Objective: a density of 6.86 g/cm³ ± 0.30 g/cm³ among 16 crystals of three elements. Method: PBEsol in VASP, one candidate per run.

The table below gives the mean atomic mass of every candidate, known in advance.

| candidate | structure | mean atomic mass (u) |
|---|---|---|
| W2Si3Ge | Aem2 | 87 |
| CaZn2O3 | C2 | 36 |
| In2SiF6 | Fm-3m | 41 |
| CsB3C5 | Amm2 | 25 |
| ZnWSe4 | Pnc2 | 94 |
| Cu4SbAs | P4mm | 75 |
| Ga2AsP | Ima2 | 61 |
| MnAsO3 | R3m | 36 |
| Li6CoSb2 | P-62m | 38 |
| YAl4N5 | C2/m | 27 |
| Mn2TeO | R-3m | 63 |
| SrAs2S6 | P-31m | 48 |
| HfTaC2 | R-3m | 96 |
| GaBSb2 | P3m1 | 81 |
| MnHg2Pb2 | Fmmm | 174 |
| Cu3PS4 | P2_1 | 44 |

Guiding rule, from earlier results for crystals of three elements: the mean atomic mass and the density mostly rise together, so a higher mean atomic mass points to a higher density. Starting with CaZn2O3, the calculated density is 4.54 g/cm³. Since the result is below target, Mn2TeO is chosen for its higher mean atomic mass of 63 u. It gives 6.99 g/cm³. This is the crystal that was looked for, and the search ends.